Among 10 crystals that contain gallium, I'm looking for one whose minimum direct gap comes to 2.01 eV, within 0.10 eV. Method: TPSS in VASP, one candidate per run. These runs start from structures that r2SCAN had already relaxed.

Each candidate's mean atomic mass is already available. The list:

```
candidate    structure  mean atomic mass (u)
Sc3Al3Ga2P8       Cmm2                    38
GaAgSe2          I-42d                    84
GaAlN2          Pca2_1                    31
Al3GaP4             Cc                    34
HfZnGa2N4        I-42m                    55
GaAl3N4             Cc                    26
AlGa5As2P4          Cm                    54
Ga2HgSe4           I-4                    94
GaAgTe2          I-42d                   108
YGaO3             C2/m                    41
```

Among crystals that contain gallium, a higher mean atomic mass has mostly gone with a smaller minimum direct gap in earlier results, so the search uses that as a guide.

Starting with GaAlN2, the calculated minimum direct gap is 3.01 eV. That's too high, so next is a crystal with a higher mean atomic mass: HfZnGa2N4, at 55 u. It gives 2.58 eV. The last two results, joined by a straight line, point to a mean atomic mass of about 87 u. Among the candidates left, GaAgSe2 is nearest, with 84 u, and gives 0.52 eV. Nothing found after three runs. The goal was 2.01 eV, and the results point to a mean atomic mass somewhere between 55 u and 84 u. No candidate left to try sits in that range. The nearest value came from HfZnGa2N4, with 2.58 eV.